Among 8 crystals of space group C222 that contain oxygen, we seek a density of 3.1 g/cm³, allowing a deviation of 0.1 g/cm³. Calculations with SevenNet-0 in SevenNet 0.13.0 proceed one candidate at a time.

Before any calculation, we have the mean atomic mass of every candidate, as follows.

| candidate | mean atomic mass (u) |
|---|---|
| Zr2HfSiO8 | 43 |
| TiSi2O6 | 22 |
| TiGe2O6 | 32 |
| Zr2HfTiO8 | 45 |
| TiC2O6 | 19 |
| Zr2GeO6 | 39 |
| Si4GeSnO12 | 28 |
| ZrTi3O8 | 30 |

For crystals of space group C222 that contain oxygen, previous results indicate that mean atomic mass and density mostly rise together, so that a higher mean atomic mass points to a higher density. This serves as a guide in the search.

The first candidate is ZrTi3O8, and its density comes out as 4.0 g/cm³.

Since the result exceeds the target, the next candidate has a lower mean atomic mass. We take TiSi2O6 (22 u) and find 2.3 g/cm³.

From a linear estimate through the last two points, the target requires a mean atomic mass near 26 u. The nearest remaining candidate is Si4GeSnO12, at 28 u, which gives 2.9 g/cm³.

After three runs, the search ends without a match. The results so far, together with the rule that guides the search, place the wanted crystal at a mean atomic mass between 28 u and 30 u, but none of the untried candidates falls in that range. The closest result belongs to Si4GeSnO12, at 2.9 g/cm³.